Calculations with PBEsol, performed in Quantum ESPRESSO 7.5, are used to determine the pressure at which GaN (zinc blende) attains an electronic permittivity of 6.008, to within 0.010. The set of settings at which calculations were possible is limited to 0, 2, 4, 6 and 8 GPa.

At 4 GPa, the initial run yields 5.886. As the value is too low and the direction of change is not yet known, a further calculation is performed at 8 GPa. It gives 5.784. A linear estimate from the last two runs places the target near −0.8 GPa. The closest setting that can be used is 0 GPa, and there the value is 6.008. Since this agrees with the target of 6.008 to within the tolerance, the search concludes after three runs.